The mean nearest-neighbour distance across crystals that contain arsenic and how to locate a target value

We have 10 crystals that contain arsenic and want one with a mean nearest-neighbour distance of 2.48 Å, give or take 0.01 Å. The mean nearest-neighbour distance is calculated with PBE, using Quantum ESPRESSO 7.5, for one crystal at a time. For every candidate we already know the mean atomic mass, as the following table shows.

| candidate | mean atomic mass (u) |
|---|---|
| Al3Ga2As3P2 (Imm2) | 50.71 |
| Al2In2Sb2AsP (Pmm2) | 79.13 |
| ZnAs (Pbca) | 70.15 |
| GaAlAs2 (R3m) | 61.64 |
| Ga3AsN2 (Imm2) | 52.02 |
| AlGa3As2P2 (Pm) | 55.99 |
| GaMo6As (Pm-3) | 90.04 |
| Cd2AsI (R-3m) | 106.66 |
| Ga2AsP (P3m1) | 61.34 |
| HgGeBiAs (R3m) | 139.28 |

Earlier results for crystals that contain arsenic show that those with a higher mean atomic mass mostly have a larger mean nearest-neighbour distance. We use this to guide the choice.

1. The first candidate is GaMo6As, and its mean nearest-neighbour distance comes out as 2.55 Å.
2. To bring the result down, we pick a crystal with a lower mean atomic mass, namely Al2In2Sb2AsP at 79.13 u. The calculation gives 2.58 Å.
3. This is a reminder that mean atomic mass is only a guide. The result for Al2In2Sb2AsP went the wrong way, and the search goes on. Since we are above the target, we move to a lower mean atomic mass. The candidate is ZnAs (70.15 u), and it gives 2.48 Å.

That is within the tolerance, so this crystal is the one we wanted.